The task is to pick out, from 14 crystals that contain zinc, one that has a band gap of 0.840 eV within 0.070 eV. We calculate the band gap for a single candidate at a time with RPBE, run in GPAW 26.7.0. The geometry of each crystal was taken from a previous relaxation, which used PBE as its method.

For each candidate the mean atomic mass is known in advance, as the following table shows.

```
candidate,mean atomic mass (u)
ZnSnTe2 (R-3m),109.82
ZnHgSeS (R3m),94.25
ZnO (P4_2/mnm),40.69
Ta2ZnGe (Pmmm),124.98
MnZnS2 (Cm),46.11
ZnSnO2 (Pm),54.02
Mn4ZnO8 (C2/m),31.78
Mg2Zn2H5F3 (Cm),20.12
Zn2AuPtGe2 (R-3m),111.34
ZnCdSnO4 (Pmma),51.50
Zn2CdS3 (I-4m2),56.56
ZnSe (P4_2/mnm),72.18
YZnPb (Imma),120.50
MgZn3Se4 (Pm-3m),67.04
```

For crystals that contain zinc, earlier results suggest that a higher mean atomic mass usually goes together with a smaller band gap. This gives us a useful hint about which candidate to try next.

To get started, we calculate ZnSnTe2 and obtain 0.000 eV.

The result is too low. Following our rule, we turn to MgZn3Se4, which has a lower mean atomic mass of 67.04 u, and obtain 0.000 eV.

To bring the value up toward the target, we pick a crystal with a lower mean atomic mass, namely ZnO with 40.69 u. It yields 0.843 eV.

That is close enough to 0.840 eV, which makes this crystal the one we wanted. We needed three runs to find it.